For AlN (wurtzite), the share of Al replaced by Ga yielding a mean nearest-neighbour distance of 1.909 Å to within 0.002 Å is sought. PBEsol calculations with VASP are used for this purpose. The search was confined to the discrete settings 0, 25, 50, 75 and 100 %.

A value of 1.891 Å results from the initial calculation at 0 %.

The value from the first run at an extreme setting was found to be too low, which left settings on one side only. 50 % was taken next and gave 1.909 Å. This result is within the tolerance, so the search was concluded.